For Ca3Ga (Fm-3m), the pressure giving a Fermi velocity of 3.575 ×10⁵ m/s, within 0.020 ×10⁵ m/s, was sought. The runs used r2SCAN in GPAW 26.7.0. Runs were available for 0, 2, 4 and 6 GPa, and only for these.

The search began at 0 GPa, which gave 3.975 ×10⁵ m/s.

With the first run at the end of the range and its value too high, only one direction was left to search. The run at 4 GPa followed and returned 3.586 ×10⁵ m/s. This was within the tolerance, and the search ended after two runs.